Search among crystals that contain niobium for a given formation energy

Candidates are 8 crystals that contain niobium. Want formation energy at -0.36 eV/atom, within 0.02 eV/atom. PBEsol in the unnamed plane-wave code, one at a time. Earlier calculations give the volume per atom of each candidate. They are listed below.

<table>
<tr><th>candidate</th><th>structure</th><th>volume per atom (Å³)</th></tr>
<tr><td>Nb6As5P</td><td>P-62m</td><td>16.871</td></tr>
<tr><td>Nb6BC3</td><td>Amm2</td><td>11.917</td></tr>
<tr><td>Nb2Cu3O8</td><td>P-1</td><td>11.424</td></tr>
<tr><td>Nb2AsC</td><td>P6_3/mmc</td><td>14.031</td></tr>
<tr><td>TiNb2</td><td>CdI2 type</td><td>17.146</td></tr>
<tr><td>HfNbMo2N4</td><td>P4/mmm</td><td>10.431</td></tr>
<tr><td>Nb3Ir3Si2GeSn</td><td>Pm</td><td>17.052</td></tr>
<tr><td>NbVCN</td><td>Pmm2</td><td>9.845</td></tr>
</table>

For crystals that contain niobium, a larger volume per atom mostly goes with a higher formation energy. That is from earlier results. We use it to pick the next candidate.

Began with Nb2AsC, which gives -0.75 eV/atom.

Too low a result points to a larger volume per atom, and Nb6As5P, at 16.871 Å³, is calculated next, yielding -0.80 eV/atom.

Nb6As5P moved away from the target, against the rule of thumb. So volume per atom is not all that counts. Search continues. Under target, so larger volume per atom next. Candidate TiNb2, volume per atom 17.146 Å³. Result: 0.00 eV/atom.

The value is too high. With a smaller volume per atom of 17.052 Å³, Nb3Ir3Si2GeSn is next and gives -0.37 eV/atom.

So this crystal meets the target of -0.36 eV/atom. Search finished after four runs.